Finding a crystal with a set Fermi velocity among crystals of the Cu3Au type

This part of the report searches 13 crystals of the Cu3Au type for one with a Fermi velocity of 12.57 ×10⁵ m/s, within 0.40 ×10⁵ m/s, and the Fermi velocity of each candidate is calculated in turn with TPSS in VASP. For each of the candidates, the mean nearest-neighbour distance had already been calculated previously, and the values are listed below.

```
candidate  mean nearest-neighbour distance (Å)
MgAg3                                     2.91
AgPt3                                     2.81
NiMo3                                     2.73
TiCu3                                     2.65
FeNi3                                     2.48
TiIr3                                     2.73
FeCo3                                     2.48
ZnHg3                                     3.12
AgMo3                                     2.81
TiNi3                                     2.53
MnNi3                                     2.49
TiAg3                                     2.91
MnPt3                                     2.76
```

The choice of candidates was guided by earlier results for crystals of the Cu3Au type, which show that those with a larger mean nearest-neighbour distance mostly have a higher Fermi velocity as well.

The search begins with FeNi3, for which the calculation gives 3.06 ×10⁵ m/s.

Because the last result is too low, MgAg3 was taken next, as its mean nearest-neighbour distance of 2.91 Å is larger, and the calculation gives 12.77 ×10⁵ m/s.

Since this result lies within the tolerance, this crystal is the one being looked for, and the search was complete after two runs.